### Finding the biaxial strain in the (0001) plane that gives WMoSe4 (P-6m2) the effective hole mass we want

Here we're looking for the biaxial strain in the (0001) plane that gives WMoSe4 (P-6m2) an effective hole mass of 1.03 mₑ, within 0.01 mₑ. The calculations are done with rev-vdW-DF2 in VASP. The runs are limited to -1, 0, +1 and +2 %, with nothing in between.

The first run, at 0 %, gives 0.95 mₑ. We're under the target. To see which way things go, we try −1 %, and that gives 1.03 mₑ. This is close enough to 1.03 mₑ, within the tolerance, so the search is done after two runs.